Question: which biaxial strain in the (110) plane gives Rb2Se (antifluorite) a density of 3.22 g/cm³, within 0.01 g/cm³? It is answered by runs with PBE+D3(BJ) in CP2K 2026.2. Results can be obtained for 0, +0.8, +1.6 and +2.4 %, and for no other settings.

Starting at +2.4 %, the result is 3.14 g/cm³. The value so far is too low. Since stretching a crystal usually lowers its density, the next setting is +0.8 %, which gives 3.20 g/cm³. From the last two runs, a linear estimate gives about +0.27 %. Of the settings available, 0 % is nearest: 3.22 g/cm³. That result is close enough to the target of 3.22 g/cm³, and the search stops after three runs.